At which pressure does the lattice parameter c of Pb5Te4S (I4/mmm) come to 31.908 Å, within 0.020 Å? Calculations with PBE, run in VASP 6.6.1, are used to settle this. Calculations are limited to a fixed set of settings, namely 0, 0.5, 1, 1.5 and 2 GPa.

Starting at 0 GPa, the workflow obtains 32.269 Å. The latest result is too high. The next setting is taken from the side indicated by the fact that pressure usually shortens the lattice parameters, so the search proceeds to 1 GPa, where the value is 32.013 Å.

A straight line through the last two runs reaches the target at about 1.41 GPa. The nearest available setting is 1.5 GPa, which gives 31.895 Å. The result is within the tolerance, so the workflow accepts it and stops the search.